Among 12 crystals of space group Cm, which one has a mean nearest-neighbour distance close to 2.03 Å? We accept anything within 0.03 Å. Each run is a PBEsol calculation in Quantum ESPRESSO.

The mean atomic mass is available for all candidates. Here are the values:

| candidate | mean atomic mass (u) |
|---|---|
| Si3GeC4 | 25.6 |
| AlIn3As2P2 | 72.9 |
| In4SbAsP2 | 89.7 |
| SiSn | 73.4 |
| ScGaO3 | 32.5 |
| Ta2W2Mo | 165.1 |
| ScInO3 | 41.6 |
| ZrTiPb2O6 | 64.9 |
| Ta2Nb2AsP3 | 89.4 |
| AlB2AsN2 | 25.3 |
| ScAlO3 | 24.0 |
| AlGaAsP | 50.7 |

Earlier results for crystals of space group Cm show a trend. Those with a higher mean atomic mass mostly have a larger mean nearest-neighbour distance. We use this to guide the choice. First up is In4SbAsP2, which gives 2.59 Å. That is too high. So we want a crystal whose mean atomic mass is lower. We take Si3GeC4, with a mean atomic mass of 25.6 u. It gives 1.89 Å. Fit a line through the two latest results. It suggests a mean atomic mass of roughly 38.4 u. Among the rest, ScInO3 is closest with 41.6 u. That gives 2.06 Å. That is close enough to the target. This crystal is the one, and it took three runs to find.